**Searching crystals of four elements for a given electronic permittivity**

Among 16 crystals of four elements, we are looking for one with an electronic permittivity of 8.3, within 0.3. We compute the electronic permittivity for one crystal after another, using PBE in VASP 6.6.1.

From earlier calculations, we already know the minimum direct gap of each candidate:

| candidate | structure | minimum direct gap (eV) |
|---|---|---|
| CaZrAl2O6 | R32 | 3.68 |
| MgPbTeSe | P3m1 | 1.85 |
| Al3Ga3AsP5 | Pmm2 | 1.53 |
| CaHClO | P6_3mc | 5.28 |
| CsKSnCl6 | F-43m | 2.55 |
| ScBiSO2 | I4mm | 2.21 |
| MgCdPb2O4 | Pm | 2.11 |
| YTl2AuCl6 | Fm-3m | 2.52 |
| ScAlGa2N4 | R3m | 1.97 |
| KLaTi2O6 | Pmm2 | 2.46 |
| HfSiGe2O8 | P2 | 2.77 |
| ZrHf2TiO8 | P-42m | 3.37 |
| Sc2AlGaN4 | Pm | 2.67 |
| Cs2GaAgF6 | Fm-3m | 2.66 |
| NaLiNb2O4 | P-3m1 | 1.63 |
| Hf2SiPbO8 | I-4m2 | 2.00 |

We can use a trend from earlier results: among crystals of four elements, when the minimum direct gap goes up, the electronic permittivity mostly goes down. So when the electronic permittivity should be lower, we pick a candidate whose minimum direct gap is larger.

First up is Hf2SiPbO8, with an electronic permittivity of 4.9. As the result falls short of the target, Al3Ga3AsP5, with a smaller minimum direct gap of 1.53 eV, is calculated next and gives 9.7. If we draw a straight line through the last two points, the target sits near a minimum direct gap of 1.67 eV. The nearest remaining candidate is NaLiNb2O4, at 1.63 eV, which gives 8.4. So this crystal is the one we wanted, and we are done.